Which of 10 films with (110) faces has a minimum direct gap of 1.74 eV, within 0.10 eV? We calculate the minimum direct gap for one candidate at a time, with r2SCAN in the unnamed plane-wave code. Below is the mean nearest-neighbour distance of each candidate, as found in earlier calculations.

| candidate | crystal structure | film | mean nearest-neighbour distance (Å) |
|---|---|---|---|
| BeO(110) | P4_2/mnm | 4.9 Å | 1.535 |
| MgHgTe2(110) | I-42d | 11.4 Å | 2.772 |
| AlWO4(110) | C2/m | 9.7 Å | 1.856 |
| AlInP2(110) | Pmc2_1 | 10.4 Å | 2.377 |
| CaMgGe(110) | half-Heusler | 19.2 Å | 2.869 |
| YTaO4(110) | C2/c | 14.2 Å | 1.956 |
| ZrTiO4(110) | C2/m | 11.0 Å | 1.881 |
| CdSe(110) | zinc blende | 6.6 Å | 2.604 |
| Cd2SeS(110) | P4/mmm | 5.5 Å | 2.675 |
| WSnO4(110) | I4_1md | 4.8 Å | 1.829 |

We choose the next candidate with a rule from earlier results. For films with (110) faces, the minimum direct gap is mostly smaller when the mean nearest-neighbour distance is larger.

The first candidate is AlInP2(110). Its minimum direct gap comes out as 1.88 eV. This is too high. So we pick a crystal with a larger mean nearest-neighbour distance: CdSe(110), with 2.604 Å. It gives 1.87 eV. Too high. We need a larger mean nearest-neighbour distance, so we take Cd2SeS(110) (2.675 Å). It gives 1.97 eV. The rule of thumb did not work for Cd2SeS(110). Its result lies further from the target. The mean nearest-neighbour distance is only part of the story. We go on. Since the value was too high, the next candidate needed a larger mean nearest-neighbour distance. MgHgTe2(110), at 2.772 Å, was run and gave 1.73 eV. The result is close enough to 1.74 eV, and the search stops here.